Which of 10 crystals of space group R32 has a formation energy of −1.374 eV/atom, within 0.100 eV/atom? To find out, the formation energy is calculated for one candidate at a time with r2SCAN in GPAW 26.7.0. Each candidate's mean nearest-neighbour distance is available from earlier calculations, and the table that follows sets these values side by side.

| candidate | mean nearest-neighbour distance (Å) |
|---|---|
| SrAl2B2Se7 | 2.12 |
| Mg5Pb | 3.20 |
| SrTiAl2O6 | 1.91 |
| HfNb5N6 | 2.20 |
| Mg5In | 3.15 |
| GaInO3 | 2.03 |
| Cu5Sn | 2.61 |
| TiNb5N6 | 2.19 |
| Sc2TiPbO6 | 1.97 |
| Ba3Al3SiGe2 | 2.87 |

The choice of candidates is guided by what earlier results show for crystals of space group R32, namely that those with a larger mean nearest-neighbour distance mostly have a higher formation energy.

We start with SrTiAl2O6, for which the calculation gives −3.041 eV/atom.

Because the last value is too low, the next candidate should have a larger mean nearest-neighbour distance. Cu5Sn, at 2.61 Å, is chosen and yields 0.040 eV/atom.

Drawing a straight line through the two latest results, we expect the target near a mean nearest-neighbour distance of 2.29 Å. The closest remaining candidate is HfNb5N6 (2.20 Å), which yields −1.406 eV/atom.

This is within the tolerance around the target of −1.374 eV/atom, so the crystal sought has been found.